**Looking through crystals that contain arsenic for a given density**

Let's find which of 11 crystals that contain arsenic reaches a density of 8.472 g/cm³, within 0.100 g/cm³. The density of each candidate comes from PET-OMat-S in UPET 0.3.1, one at a time.

What we already know for every candidate is the mean atomic mass, listed here.

```
candidate      structure  mean atomic mass (u)
Al8BiAs7            Pmm2                  59.3
CuAgAs2Te2        Pmn2_1                  96.1
MnAs           NiAs type                  64.9
B2AsN                R3m                  27.6
InBBiAs              R3m                 102.4
Al2AsP            Pmn2_1                  40.0
In3SbAsP              Cm                  95.4
Al2Ga2SbAsP2          C2                  56.5
MgMn6Al3As3        P-6m2                  50.7
Al4In4Bi4As3P       Imm2                 103.7
Cd2AgAuAs2           R3m                 113.3
```

Among crystals that contain arsenic, a higher mean atomic mass has mostly gone with a higher density in earlier results, so we can use the mean atomic mass as a guide.

We start with In3SbAsP, and its density comes out at 5.141 g/cm³.

Since that's too low, we look for a higher mean atomic mass. For Al4In4Bi4As3P the mean atomic mass is 103.7 u, and the result is 5.586 g/cm³.

The value is below the target, so we move to Cd2AgAuAs2, with its higher mean atomic mass of 113.3 u. It gives 8.436 g/cm³.

That meets the target of 8.472 g/cm³ within the tolerance, so this crystal is the answer. The search took three runs.